This search targets a mean nearest-neighbour distance of 2.7542 Å, within 0.0010 Å, for Mg5Zn5AgAu (Pm). The variable is the biaxial strain in the (010) plane, and PBEsol calculations in SIESTA supply each value. Runs are available at -1.5, -1, -0.5 and 0 % and at no other settings.

The first run, at -1.5 %, gives 2.7455 Å.

The search now has a value that is too low. Because stretching a crystal usually moves its atoms apart, it turns to -0.5 %, and this run produces 2.7591 Å.

The two most recent runs define a straight line that meets the target at about -0.86 %. The run at -1 %, the nearest available setting, gives 2.7540 Å.

This meets the target of 2.7542 Å within the tolerance, so no further runs are needed.